Among 8 crystals that contain tellurium, the search is for a crystal with an effective hole mass of 0.270 mₑ, within 0.030 mₑ, and the candidates are taken one by one and calculated with optB88-vdW using SIESTA 5.4.2. Structural relaxation had been performed earlier with PBE+D3(BJ), and the resulting crystal structures were used as they were. Earlier calculations have already provided the band gap for every candidate, and these values are collected below.

```
candidate   structure  band gap (eV)
MoTeSe          P-6m2            0.5
BiSbTe2S          R3m            0.5
W3MoTe4Se4         Cm            0.6
WMoTe2Se2       P-6m2            0.4
BiSbTeSe2         R3m            0.4
Ga4TeSeS2        P3m1            0.3
Al4TeSeS2        P3m1            0.5
W2TeSe3          P3m1            0.7
```

Previous results for crystals that contain tellurium suggest a common trend: where the band gap is larger, the effective hole mass is mostly larger as well, and the search draws on this.

The first candidate is WMoTe2Se2, and its effective hole mass is calculated to be 0.653 mₑ. Since this is too high, a crystal with a smaller band gap is taken next: Ga4TeSeS2, with a band gap of 0.3 eV, which gives 0.255 mₑ. With this result, the crystal in question is identified as the one that was sought, after two runs in total.